The task is to find, among 8 crystals of space group Fm-3m that contain bismuth, one whose elastic constant C12 is 24 GPa to within 1 GPa. Each candidate is calculated in turn with PBEsol in the unnamed plane-wave code.

The table below lists the mean nearest-neighbour distance of each candidate, taken from earlier calculations.

```
candidate,mean nearest-neighbour distance (Å)
K3Bi,3.702
Ca6SnBiN2,2.620
Li3Bi,2.880
Ba2FeBiO6,2.121
Ca6BiSbN2,2.611
Ca6SiBiN2,2.594
Ca6PbBiN2,2.627
K2TaBiO6,2.169
```

For crystals of space group Fm-3m that contain bismuth, earlier results give a useful rule: the mean nearest-neighbour distance and the elastic constant C12 mostly move in opposite directions, so a larger mean nearest-neighbour distance points to a lower elastic constant C12. We let this guide the search.

1. For Ca6SnBiN2, our first candidate, the calculation gives 31 GPa.
2. The result is above the target, so the next candidate should have a larger mean nearest-neighbour distance. We take Li3Bi, whose mean nearest-neighbour distance is 2.880 Å, and get 24 GPa.

This crystal meets the target of 24 GPa within the tolerance, so it is the one we were looking for. The search took two runs.